To find a minimum direct gap of 0.6 eV within 0.1 eV among 11 crystals that contain phosphorus, the candidates are calculated one by one with PBE in FLEUR MaX-R8.1. Before these calculations, all structures were relaxed with r2SCAN.

The mean atomic mass of each candidate is already known and is listed below.

| candidate | structure | mean atomic mass (u) |
|---|---|---|
| GaP | wurtzite | 50 |
| AlIn2SbP2 | Imm2 | 73 |
| AlB2PN2 | I-4m2 | 18 |
| InP | zinc blende | 73 |
| GaAlP2 | P-4m2 | 40 |
| AlIn2AsP2 | P3m1 | 66 |
| Mg3P2 | Pn-3m | 27 |
| GaP | zinc blende | 50 |
| BP | zinc blende | 21 |
| Sc2BeP2S | P-6m2 | 32 |
| AlP | zinc blende | 29 |

Among crystals that contain phosphorus, a higher mean atomic mass mostly goes with a smaller value of minimum direct gap, according to earlier results. The search makes use of this. First, Mg3P2 is calculated, giving a minimum direct gap of 1.2 eV. This result is too high, so the next candidate has a higher mean atomic mass: GaAlP2, with 40 u. It gives 1.7 eV. Against the rule of thumb, the result for GaAlP2 lies further from the target. The mean atomic mass alone does not determine the outcome, so the search proceeds. Because the result is too high, AlIn2AsP2 is calculated next. Its mean atomic mass of 66 u is higher, and it yields 0.6 eV. This crystal matches the target 0.6 eV, so the search stops here after three runs.